Finding the biaxial strain in the (001) plane that gives Ti2FeS4 (C2/m) a chosen mean nearest-neighbour distance

We look for the biaxial strain in the (001) plane at which the mean nearest-neighbour distance of Ti2FeS4 (C2/m) reaches 2.2857 Å, within 0.0008 Å, using LDA in CP2K. Only the settings 0, +1, +2 and +3 % are available for runs.

The first run, at 0 %, gives 2.2750 Å.

So far the result is too low. Given that stretching a crystal usually moves its atoms apart, +2 % is the natural next step, and it gives 2.2858 Å.

That is close enough to the target of 2.2857 Å, and the search stops here.

For exactly 2.2857 Å, interpolation between runs suggests about +1.98 %.